At which biaxial strain in the (001) plane does the mean nearest-neighbour distance of WO3 (ReO3 type) reach 1.9150 Å, within 0.0010 Å? This is answered with PET-OMat-S calculations in UPET. Calculations can be carried out only at the following settings: -1, -0.5, 0, +0.5 and +1 %.

Starting at 0 %, the result is 1.9286 Å. So far the result is too high, and stretching a crystal usually moves its atoms apart. This points to −1 % as the next setting, which yields 1.9147 Å. Here the result falls within the tolerance, which concludes the search. For exactly 1.9150 Å, interpolation between runs gives about −0.978 %.